For Mg2SiGeN4 (Pc), the strain along [010] under uniaxial stress that gives a volume per atom of 11.447 Å³, within 0.008 Å³, is sought with PBE calculations in VASP. Available settings for runs: -1.5, -0.75, 0, +0.75 and +1.5 %, and none in between.

A first calculation at 0 % yields 11.432 Å³.

So far the result is too low, and stretching a crystal usually gives it more volume. The search therefore moves to +1.5 %: 11.514 Å³.

The target lies between the results at 0 % and +1.5 %, so +0.75 % is next. It gives 11.473 Å³.

Neither 0 % nor +0.75 % gives a result within tolerance of the target, 11.447 Å³, although the target lies between their results. The nearer one is 0 % (11.432 Å³). By a straight line between the two, the target would be reached at about +0.27 %.

Every run described, listed in order:

```
strain (%),volume per atom (Å³)
0,11.432
1.5,11.514
0.75,11.473
```